Candidates from a set of 13 crystals that contain silicon are calculated one at a time with SCAN in VASP, until one shows a minimum direct gap of 2.87 eV within 0.20 eV. We use crystal structures that were previously relaxed with PBE. Each candidate's mean atomic mass, known in advance, appears in the table below.

| candidate | structure | mean atomic mass (u) |
|---|---|---|
| HfSiC2 | P6_3mc | 58 |
| Si4Ge3Sn | R3m | 56 |
| Si2SnO6 | C222 | 30 |
| SnSiO4 | I4_1md | 35 |
| Si2GeSnO8 | Cmmm | 31 |
| Si3Sn | R3m | 51 |
| Zn4Si2GeSnN8 | P1 | 39 |
| SiGe2 | P-3m1 | 58 |
| HfSiGeO6 | P2 | 42 |
| Si3Ge7 | R3m | 59 |
| HfSiGe2O8 | P2 | 40 |
| ZnSiN2 | P3m1 | 30 |
| Si3N4 | P31c | 20 |

We rely on earlier results for crystals that contain silicon, in which a higher mean atomic mass mostly accompanies a smaller minimum direct gap, to select among the candidates. The first candidate, Si4Ge3Sn, gives 0.36 eV. The value falls short of the target, and we choose SnSiO4, whose mean atomic mass is lower at 35 u. It gives 2.77 eV. This crystal is the one sought, and the search ends.